We searched 14 crystals of space group P4mm for a formation energy of -0.484 eV/atom within 0.100 eV/atom, running WC in GPAW 26.7.0 on one candidate at a time.

The known mean atomic mass of all candidates is given below.

```
candidate,mean atomic mass (u)
KNbO3,36.00
TiAlCu2,50.49
Ti2GePbO6,47.16
Ti2SnPbO6,51.76
NaNbO3,32.78
BaTiO3,46.64
TiAlCoAg,60.41
SrTaNO2,62.91
CaTaNO2,53.41
BaTaNO2,72.86
CsNbO3,54.76
TiAlAg2,72.65
TiAlPt2,116.25
Cu2Ag2TeSe,91.57
```

The choice was guided by earlier results for crystals of space group P4mm: a higher mean atomic mass mostly went with a higher formation energy.

The first candidate was SrTaNO2, with a formation energy of -2.436 eV/atom.

Since the result was too low, we chose Cu2Ag2TeSe, with a higher mean atomic mass of 91.57 u. It gave -0.011 eV/atom.

Too high: the next choice was BaTaNO2, whose mean atomic mass was lower at 72.86 u. The result was -2.410 eV/atom.

The search ended without a match. Going by the results so far and the rule that guided the search, the wanted crystal should have had a mean atomic mass between 72.86 u and 91.57 u, but none of the untried candidates fell in that range. The closest result was that of Cu2Ag2TeSe, at -0.011 eV/atom.